### Search among point defects in crystals that contain selenium for a target change in volume per atom

This section searches 10 point defects in crystals that contain selenium for a change in volume per atom of 0.89 % ± 0.10 %. Calculations use PBE+D3(BJ) in GPAW, one candidate at a time.

The distance to the site's neighbours of each candidate is known from earlier calculations:

\begin{tabular}{lrrr}
\hline
candidate & crystal structure & defect & mean distance to neighbours (Å) \\
\hline
V2Mo2Se3S5 & P3m1 & 16.7\% As & 2.600 \\
PtSnSe4 & P-3m1 & Al-doped, cell of 24 atoms & 2.591 \\
ZrHfSnSe6 & P3m1 & Sb-doped, cell of 36 atoms & 2.945 \\
Mo4Te3Se2S3 & P3m1 & Fe-doped, cell of 36 atoms & 2.523 \\
ScNbSe2S2 & P3m1 & As-doped, cell of 24 atoms & 2.625 \\
GaInSeS & R3m & As-doped, cell of 28 atoms & 2.450 \\
Nb2W2Se5S3 & P3m1 & 6.67\% Cl & 2.513 \\
HfTiSe3S & P3m1 & Sb-doped, cell of 24 atoms & 2.808 \\
HfSe2 & CdI2 type & 25\% P & 2.590 \\
Sb4Te3Se3 & Pm & 16.7\% Cl & 2.911 \\
\hline
\end{tabular}

Earlier results for point defects in crystals that contain selenium show that those with a larger distance to the site's neighbours mostly have a larger change in volume per atom. This guides the choice of candidates. For HfSe2 with 25% P, the first candidate, the calculation gives −6.64 %. The result falls short of the target. The next choice, Sb4Te3Se3 with 16.7% Cl, has a larger distance to the site's neighbours of 2.911 Å and gives 0.87 %. This is the crystal being searched for, and the search ends.